We sought, among 9 crystals of space group R3m, a crystal with a minimum direct gap of 1.534 eV to within 0.060 eV. Candidates were calculated one after another with LAK using VASP. The structures entering these calculations had been optimized with r2SCAN+D3(BJ).

The known values of the mean atomic mass for the candidates are given in the following table.

\begin{tabular}{lr}
\hline
candidate & mean atomic mass (u) \\
\hline
MoSeS & 69 \\
GaInSe2 & 86 \\
InSbTe2Se & 114 \\
BiSbTe2Se & 133 \\
WSeS & 98 \\
MoS2 & 53 \\
ScSbTe2Se & 100 \\
BiSb3Te3Se3 & 119 \\
Mo4Se7S & 81 \\
\hline
\end{tabular}

Earlier results establish a tendency within crystals of space group R3m: those with a higher mean atomic mass mostly have a smaller minimum direct gap. The candidates were chosen with this in mind.

We began with BiSb3Te3Se3, for which the minimum direct gap is 0.214 eV.

With the value below the target, the search moved to MoSeS, a crystal with a lower mean atomic mass (69 u), which gives 1.742 eV.

Fitting a straight line to the last two points, the target corresponds to a mean atomic mass near 76 u. Mo4Se7S, at 81 u, is the nearest candidate left and yields 1.558 eV.

The result lies within the tolerance, and this crystal is therefore the one sought.